Which strain along [001] under uniaxial stress brings the mean nearest-neighbour distance of ZrSiC2 (Cm) to 1.9856 Å? We accept results within 0.0005 Å. Each run is done with UPET 0.3.1 at the PET-MAD-S 1.6 level. Runs are only possible at -3, -2, -1 and 0 %.

The search begins at −2 %, with a result of 1.9786 Å. So far the result is too low. From physics, stretching a crystal usually moves its atoms apart. The next setting is chosen on the side this points to. 0 % gives 1.9856 Å. That is within the tolerance of the target. The search ends here.